At what share of Mg replaced by Cd does the volume per atom of MgO (rock salt) reach 9.950 Å³, to within 0.300 Å³? Calculations with revTPSS in VASP 6.6.1 answer the question. Any answer has to come from a short list, since runs are available at 0, 25, 50, 75 and 100 % and nowhere in between.

At 0 %, the starting point, the result is 9.441 Å³.

The search began at an extreme setting, and the result came out too low. That leaves settings on one side only. Trying 25 % next gives 10.780 Å³.

Neither 0 % nor 25 % will do, although the target of 9.950 Å³ sits between their results. These are neighbouring settings, so nothing in between is available. The best that can be offered is 0 %, at 9.441 Å³, while a linear estimate places the ideal setting near 10 %.